The question was which of 13 crystals that contain antimony had a mean nearest-neighbour distance of 2.0721 Å, within 0.0400 Å. We calculated the mean nearest-neighbour distance one candidate at a time, with PW91 in SIESTA.

The table below gave the mean atomic mass of each candidate, known before the search started.

| candidate | structure | mean atomic mass (u) |
|---|---|---|
| B2SbAs | P3m1 | 54.6 |
| Sr3Zn6SbAs5 | P31m | 76.8 |
| ZnNiSb | half-Heusler | 81.9 |
| SbO2 | C2/c | 51.3 |
| NiSb | NiAs type | 90.2 |
| MgReBiSb | I4/mmm | 135.3 |
| AlInSbAs | P3m1 | 84.6 |
| YSb | rock salt | 105.3 |
| In5Sb4As | R3m | 113.6 |
| Mg3Sb2 | P-3m1 | 63.3 |
| Al3Sb2N | I-4m2 | 56.4 |
| BaReBiSb | I4/mmm | 163.6 |
| Cu2AgSb | P3m1 | 89.2 |

Earlier results for crystals that contain antimony showed that those with a higher mean atomic mass mostly had a larger mean nearest-neighbour distance. We used that to guide the choice.

The search began with NiSb, at 2.6203 Å. That was too high, so the next crystal had a lower mean atomic mass. It was SbO2, with 51.3 u, and it gave 2.0629 Å. So this was the crystal we had been looking for.